Calculations with PBE in CP2K 2026.2 locate the biaxial strain in the (11-20) plane that brings the minimum direct gap of ScInCdO4 (R3m) to 1.20 eV, within 0.01 eV. The runs are restricted to -3, -2, -1 and 0 %.

At -3 % the result is 1.28 eV. With the first run at the end of the range already too high, the remaining candidates lie on one side. Of these, -2 % comes next and gives 1.26 eV.

A further step, to -1 %, yields 1.23 eV. A straight line through the last two runs reaches the target at about 0.0 %, and the nearest available setting, 0 %, gives 1.20 eV. This is within the tolerance of the target, and the search ends.

The runs described above are listed below in the order performed.

| strain (%) | minimum direct gap (eV) |
|---|---|
| -3 | 1.28 |
| -2 | 1.26 |
| -1 | 1.23 |
| 0 | 1.20 |